Using the unnamed code with PBEsol, we search for the share of Pd replaced by Ni at which the maximum zone-centre vibration frequency of CuPd2Sn (Pmmm) equals 227.6 cm⁻¹ to within 1.0 cm⁻¹. Keep in mind that runs are possible at 25, 62.5, 87.5 and 100 % and at no other settings.

We start with 25 % and obtain 220.9 cm⁻¹.

Since the first run sat at an extreme setting and gave too low a value, only one direction is left to search. The next run used 62.5 %. It gave 227.9 cm⁻¹.

That lies close enough to the target of 227.6 cm⁻¹, and the search is complete after two runs.